At which strain along [110] under uniaxial stress does the density of states near the Fermi level of Zn2AlNi3 (P4/mmm) come to 0.52 states/eV per atom, within 0.01 states/eV per atom? We answer this with PBE calculations in VASP 6.6.1. Runs are available at -2.4, -1.2, 0, +1.2 and +2.4 % and at no other setting.

A first calculation at -2.4 % gives 0.44 states/eV per atom. With the first run at an end setting already too low, the search continues in the one direction left open. It tries 0 % and obtains 0.49 states/eV per atom. Drawing a straight line through the last two results places the target near +1.4 %. We take +1.2 %, the nearest setting we can use, and obtain 0.52 states/eV per atom. The value is close enough to the target, so the search concludes after three runs.